### Target maximum zone-centre phonon frequency without LO shift among crystals that contain silicon

This record asks which of 11 crystals that contain silicon has a maximum zone-centre phonon frequency without LO shift of 275.0 cm⁻¹, to within 20.0 cm⁻¹. The maximum zone-centre phonon frequency without LO shift is calculated for one candidate at a time with PET-OMat-S in UPET 0.3.1.

The mean atomic mass of each candidate is already known and is listed below.

```
candidate          mean atomic mass (u)
Ti3PtSi3Ge (Pm)                    61.9
SrIn2Si2 (I4/mmm)                  74.7
Si2GePb5 (Cm)                     145.6
Y2Ni2SiTe (R3m)                    75.1
Ni3SiGe (Cmcm)                     55.4
NbMo2Si6 (C222)                    50.4
TiVSi2 (Cmmm)                      38.7
TiSi2C3 (I-4m2)                    23.3
Si4GeSn2C5 (P3m1)                  40.2
Li18Ga5Si3 (P3m1)                  21.5
W2Si3Ge (Amm2)                     87.4
```

Earlier work on crystals that contain silicon suggests that their mean atomic masses and maximum zone-centre phonon frequencies without LO shift mostly move in opposite directions, a higher mean atomic mass going with a lower maximum zone-centre phonon frequency without LO shift. That guided the selection here. NbMo2Si6 is calculated first and gives 414.6 cm⁻¹. With the result too high, the next choice is Y2Ni2SiTe, which has a higher mean atomic mass (75.1 u). The calculation gives 270.8 cm⁻¹. This crystal meets the target within the tolerance, and the search finished after two runs.